Task: find the strain along [0001] under uniaxial stress at which the band gap of B6O (R-3m) reaches 1.86 eV, within 0.01 eV. Calculations use PBEsol in VASP 6.6.1. The search is confined to -4.5, -3, -1.5 and 0 %, since runs are possible at these settings only.

At 0 %, the first calculation yields 1.82 eV. With -3 %, the next run gives 1.89 eV. This follows from the first run, which used the outermost setting and returned a value that was too low, so only one side of the range was left to search.

A straight line through the last two runs reaches the target at about -1.7 %. The nearest available setting, -1.5 %, gives 1.86 eV. This agrees with the target within tolerance, which ends the search.